The task was to find the biaxial strain in the (001) plane at which the volume per atom of Ba2TiSnO6 (Fm-3m) reached 13.63 Å³, within 0.02 Å³. This was answered with calculations using SevenNet-l3i5 in SevenNet. The available settings were -2.25, -1.5, -0.75 and 0 %, and no runs were made at other values.

At 0 %, the first calculation gave 13.89 Å³. So far the value had been too high. It is established that stretching a crystal usually gives it more volume, so −0.75 % was chosen for the next run, and it gave 13.76 Å³.

The last two runs, joined by a straight line, pointed to about −1.50 %. The next run was therefore made at −1.5 %, the nearest available setting, and gave 13.64 Å³. This was close enough to the target, and we stopped the search at that point.

Below, the runs are listed in the order they were made.

| strain (%) | volume per atom (Å³) |
|---|---|
| 0 | 13.89 |
| −0.75 | 13.76 |
| −1.5 | 13.64 |